Formation energy across crystals of four elements: locating a target value

Which of 13 crystals of four elements reaches a formation energy of -1.7742 eV/atom, to within 0.1000 eV/atom? Candidates are calculated in turn with SevenNet-0 in SevenNet. The following table collects the mean nearest-neighbour distance of each candidate from earlier calculations.

| candidate | structure | mean nearest-neighbour distance (Å) |
|---|---|---|
| SrCaTi2O6 | Fm-3m | 2.121 |
| CaZrO2F2 | R3m | 2.189 |
| BaMnCoGe2 | Fdd2 | 2.589 |
| Mg2ZnCd2Te5 | R3m | 2.788 |
| AlInCdO4 | Imma | 2.030 |
| BaSrHf2O6 | Cmmm | 2.233 |
| Li3LaSeC | P3m1 | 2.374 |
| ZrTi2GeO8 | Imm2 | 1.948 |
| Na2NbSbO6 | Fm-3m | 2.155 |
| GaIn2As2P | P3m1 | 2.529 |
| Sr2InAgO4 | P4/mmm | 2.222 |
| KNaGa2O4 | P-1 | 2.148 |
| TaVCN | R3m | 2.118 |

For crystals of four elements, earlier results link a larger mean nearest-neighbour distance with a higher formation energy in most cases, which indicates where to look next.

1. First, CaZrO2F2 is calculated, giving a formation energy of -3.4938 eV/atom.
2. The value is too low, which points to a larger mean nearest-neighbour distance. The next candidate, GaIn2As2P at 2.529 Å, gives -0.2597 eV/atom.
3. A straight line through the last two results puts the target at a mean nearest-neighbour distance of about 2.370 Å. Of the remaining candidates, Li3LaSeC comes nearest with 2.374 Å and gives -0.5456 eV/atom.
4. Since the result exceeds the target, the next choice is Sr2InAgO4, whose mean nearest-neighbour distance of 2.222 Å is smaller. It yields -1.8064 eV/atom.

This crystal is the one sought, which ends the search after four runs.